## Finding the pressure that gives MgAg (CsCl type) a desired density

Calculations with PBEsol in GPAW are used to determine the pressure at which MgAg (CsCl type) reaches a density of 6.2 g/cm³, allowing a deviation of 0.1 g/cm³. Calculations are available only at 0, 4, 8, 12 and 16 GPa, so the answer can be given only in terms of these settings.

Starting at 12 GPa, the first run returns 7.0 g/cm³.

The value obtained so far is too high, and since pressure raises the density, the next run was placed at 8 GPa, which gave 6.8 g/cm³.

The last two runs, joined by a straight line, suggest that the target lies at about -4.0 GPa. The next run therefore uses 0 GPa, the nearest setting available, and gives 6.2 g/cm³.

No further calculation is required, as this result already lies within the tolerance.